### Looking through tantalum-doped crystals for a given change in volume per atom

Among 8 tantalum-doped crystals, which one has a change in volume per atom of -0.648 % to within 0.060 %? We calculate the change in volume per atom with r2SCAN in VASP, taking one candidate at a time. As a starting point, earlier calculations supply the distance to the site's neighbours of each candidate, summarised below.

| candidate | crystal structure | defect | mean distance to neighbours (Å) |
|---|---|---|---|
| NbPO5 | P4/nmm | Ta-doped, cell of 28 atoms | 1.9440 |
| ZrNbF6 | Fm-3m | Ta-doped, cell of 32 atoms | 2.0301 |
| LiZrAlPd | F-43m | Ta-doped, cell of 32 atoms | 2.6846 |
| KSrNbPO6 | F-43m | Ta-doped, cell of 40 atoms | 2.0181 |
| Mg3WN4 | Pmn2_1 | Ta-doped, cell of 32 atoms | 1.9440 |
| YVO4 | I4_1/amd | Ta-doped, cell of 36 atoms | 1.8412 |
| NbCrN | P4/nmm | Ta-doped, cell of 24 atoms | 2.1723 |
| WMoO6 | P4/nmm | Ta-doped, cell of 32 atoms | 1.9263 |

For tantalum-doped crystals, earlier results indicate that the change in volume per atom is mostly smaller where the distance to the site's neighbours is larger. The choice of candidates follows this trend. The search opens with Ta-doped NbPO5, which gives -0.416 %. We are above the target, so a crystal with a larger distance to the site's neighbours comes next. For Ta-doped KSrNbPO6, with 2.0181 Å, the value is 0.151 %. Here the rule of thumb fails, since Ta-doped KSrNbPO6 lies further from the target than before. Other factors besides the distance to the site's neighbours play a part, and the search continues. To bring the value down, the next candidate is Ta-doped NbCrN, with a larger distance to the site's neighbours, namely 2.1723 Å. Its result is -0.032 %. This is too high, so the next candidate should have a larger distance to the site's neighbours. We take Ta-doped LiZrAlPd, with a distance to the site's neighbours of 2.6846 Å, and obtain -0.661 %. With this value inside the tolerance, the search is complete after four runs, and this crystal is the one sought.